### Finding a crystal with a chosen minimum direct gap among crystals of four elements

I want to find, among 12 crystals of four elements, one with a minimum direct gap of 2.80 eV, within 0.09 eV. I compute the candidates one after another with r2SCAN in VASP 6.6.1. Before these calculations, I had relaxed the crystal structures with rev-vdW-DF2. The candidates and their known mean atomic masses:

| candidate | structure | mean atomic mass (u) |
|---|---|---|
| ZnGe2Sn3O6 | P4mm | 55.2 |
| Pb4TeSe2S | Pm | 143.3 |
| GeBi2Sb2S7 | P3m1 | 79.9 |
| VInPb2O6 | Pmm2 | 67.6 |
| Mg2GePbO4 | Cm | 49.1 |
| ZrSnSe2S2 | P3m1 | 72.0 |
| GeSn4Se8S2 | P3m1 | 82.9 |
| MgCdSn2O4 | P4mm | 54.8 |
| Mg2CdSnO4 | P4mm | 43.0 |
| AlGaB2N4 | Pmm2 | 21.8 |
| Mg2CdPbO4 | P4mm | 54.0 |
| Mg2CdGeO4 | P4mm | 37.2 |

I guide the choice by a trend seen in earlier results for crystals of four elements: those with a higher mean atomic mass mostly have a smaller minimum direct gap. My first calculation is for MgCdSn2O4. It gives 0.90 eV. With the result below the target, I go to a lower mean atomic mass and calculate AlGaB2N4 (21.8 u). It gives 3.31 eV. From a straight line through the previous two points, I expect the target at a mean atomic mass of roughly 28.8 u. I calculate Mg2CdGeO4 (37.2 u), the nearest one left, and obtain 1.46 eV. I stopped the search after three runs. The results and the search rule point to a mean atomic mass between 21.8 u and 37.2 u for a crystal with a value near 2.80 eV, yet no candidate I have not yet computed lies in this interval. Of the crystals computed, AlGaB2N4 came closest, with 3.31 eV.